**Setting the energy above the bulk of AuBiAsCl (R3m) by number of layers**

At what number of layers does the energy above the bulk of AuBiAsCl (R3m) reach 0.60 J/m², within 0.01 J/m²? Calculations with PBE+D3(BJ) in VASP 6.6.1 answer this. Runs are possible only at 1, 2, 3 and 4 layers.

We start at 1 layer and get 0.50 J/m². The value from the first run is too low. That run used an extreme setting, so every remaining setting lies on one side. We try 2 layers next and get 0.55 J/m². The value moved toward the target but did not reach it. A run further on, at 3 layers, gives 0.57 J/m². The last step went the right way, but not far enough. We go further, to 4 layers, and get 0.60 J/m². Close enough to the target of 0.60 J/m². The search ends after four runs.